Among 11 crystals of three elements, which one has a Young's modulus of 91.2 GPa, within 10.0 GPa? To answer this, we calculate the Young's modulus with PET-OMat-S in UPET 0.3.1, one candidate after another. The table below gives the volume per atom of each candidate, taken from earlier calculations.

| candidate | volume per atom (Å³) |
|---|---|
| Nb2CrN3 (P-6m2) | 10.261 |
| Al2Cu3Ag3 (R-3m) | 14.764 |
| MnFe6Ge (P4/mmm) | 11.505 |
| TaSbS2 (P-6m2) | 21.142 |
| Ni3Sn2Sb2 (Cm) | 18.467 |
| Si7Ge8Sn (Pm) | 22.819 |
| Ga8As3P5 (Pm) | 21.929 |
| HfBrCl (P4/nmm) | 22.592 |
| Ga3In4As7 (R3m) | 27.183 |
| TiTaCu (P4/nmm) | 15.733 |
| SiGeC14 (Imm2) | 7.111 |

The choice is guided by a trend. For crystals of three elements, those with a larger volume per atom mostly show a lower Young's modulus.

A first calculation, for HfBrCl, gives a Young's modulus of 142.1 GPa. The value is too high. A larger volume per atom is called for, so Si7Ge8Sn comes next (22.819 Å³). The result is 116.8 GPa. Too high. We move to a larger volume per atom and select Ga3In4As7, with 27.183 Å³. There the value is 71.2 GPa. The search ends here without a match. The results so far, together with the rule that guided the search, place the wanted crystal at a volume per atom between 22.819 Å³ and 27.183 Å³. None of the untried candidates lies in that range. The closest result was that of Ga3In4As7, at 71.2 GPa.